This memo sets out a search for the biaxial strain in the (001) plane giving MnFePd6 (P4/mmm) a density of 10.956 g/cm³ within 0.010 g/cm³, using PBEsol calculations in VASP 6.6.1. Only the settings -1.5, -0.75, 0, +0.75 and +1.5 % are available for calculation.

A first calculation at 0 % yields 11.013 g/cm³. With the current result too high, the search moves to +1.5 %, because stretching a crystal usually lowers its density. The new value is 10.898 g/cm³.

A straight line through the last two runs reaches the target at about +0.74 %. The nearest available setting is +0.75 %, which gives 10.954 g/cm³. That lies within tolerance, and no further runs are needed.